The task is to find the pressure that gives Zr2Ni (I4/mcm) a lattice parameter c of 5.157 Å. The result may differ from the target by 0.004 Å. Each run uses EAM in LAMMPS. Calculations are available only at 0, 1.5, 3 and 6 GPa.

The search starts at 6 GPa. The result is 5.094 Å.

The last value was too low. It is known that pressure usually shortens the lattice parameters. We therefore try 1.5 GPa. With this setting the result is 5.154 Å. That meets the target of 5.157 Å. No further runs are needed.